**Candidate search by shear modulus across crystals that contain mercury**

This memo reports a search among 13 crystals that contain mercury for one with a shear modulus of 51.10 GPa, to within 1.00 GPa. Candidates are calculated one after another with PET-OMAD-S using UPET 0.3.1.

Known values of the volume per atom, from earlier calculations, are as follows.

```
candidate     structure  volume per atom (Å³)
BeHgS2           P4/mmm                 16.89
Hg4TeSe3          P-43m                 30.26
Zn3CdHgTe5           Cc                 30.40
Hg8SeS7            P3m1                 25.74
BaSrHgBi2          P3m1                 36.14
AlGaCu10Hg4        Cmmm                 13.86
MgHgS2               Cm                 23.85
NiCu2Hg          P4/mmm                 13.09
ZnHgSiSe2S2         P-4                 22.59
HgSnTeSe         P4/mmm                 26.71
Mg2ZnHgTe3Se         Pm                 30.58
HgCdTe2          P6_3mc                 34.45
Cd3HgTe3S            Pm                 31.79
```

For crystals that contain mercury, earlier results link a larger volume per atom to a lower shear modulus in most cases. The choice of candidates follows that trend.

Starting with Zn3CdHgTe5 gives a shear modulus of 18.21 GPa. The value is below target. A smaller volume per atom should help, so NiCu2Hg (volume per atom 13.09 Å³) was run next and gives 50.67 GPa. The crystal meets the requirement, so no further candidates are checked. Total: two runs.